### Looking for the right minimum direct gap among crystals that contain germanium

The question is which of 11 crystals that contain germanium reaches a minimum direct gap of 2.76 eV, give or take 0.20 eV. Each candidate gets its own r2SCAN calculation in VASP.

For each candidate, the mean nearest-neighbour distance is already known from earlier calculations, as shown in the table.

| candidate | structure | mean nearest-neighbour distance (Å) |
|---|---|---|
| Si14GePb | P-4m2 | 2.3770 |
| Mg3Si2GeN6 | P31m | 1.7974 |
| HfGeO3 | Amm2 | 1.9434 |
| CuAgHgGeS4 | I-4 | 2.3317 |
| Si3GeO8 | C2 | 1.6258 |
| Zr6TiGeO16 | C2 | 1.9619 |
| Zr2NiPtGe2 | P-4m2 | 2.5739 |
| Ge3N2O3 | Cmc2_1 | 1.8570 |
| Ge5Te3SeS | Cm | 2.6498 |
| CsGeI2F | P4/mmm | 2.8735 |
| GeC | wurtzite | 1.9757 |

In crystals that contain germanium, the trend from earlier results is that the minimum direct gap is mostly smaller where the mean nearest-neighbour distance is larger. We'll let that guide the choice.

First up is Si14GePb: 0.20 eV.

Since the result is below the target, we pick Mg3Si2GeN6 with its smaller mean nearest-neighbour distance of 1.7974 Å. That gives 1.41 eV.

This is too low. A crystal with a smaller mean nearest-neighbour distance is next. This is Si3GeO8, with a mean nearest-neighbour distance of 1.6258 Å. It gives 5.55 eV.

Think of it as a window on mean nearest-neighbour distance, from 1.6258 Å up to 1.7974 Å. The results so far, together with the rule behind the search, say the crystal for 2.76 eV belongs in there. No candidate we still have untried is inside the window. Mg3Si2GeN6 is the closest, with 1.41 eV.